# Minimum direct gap of Zn3CdTe2S2 (P-4m2) as a function of biaxial strain in the (001) plane

Calculations with HSE06@PBE in GPAW 26.7.0 locate the biaxial strain in the (001) plane that brings the minimum direct gap of Zn3CdTe2S2 (P-4m2) to 1.63 eV, within 0.01 eV. All structures are those obtained by prior relaxation with PBE. Results are available solely for -1.6, -0.8, 0, +0.8 and +1.6 %.

At -0.8 % the result is 1.55 eV. To learn which way raises the value, which is too low, a second run at -1.6 % follows, with 1.52 eV. By a straight line through the two latest runs, the target lies at about +1.33 %, so +1.6 % is next, giving 1.63 eV. As this lies within the tolerance, no further runs are needed. The search took three runs.

All runs are summarized below in the order in which they were carried out.

```
strain (%),minimum direct gap (eV)
-0.8,1.55
-1.6,1.52
1.6,1.63
```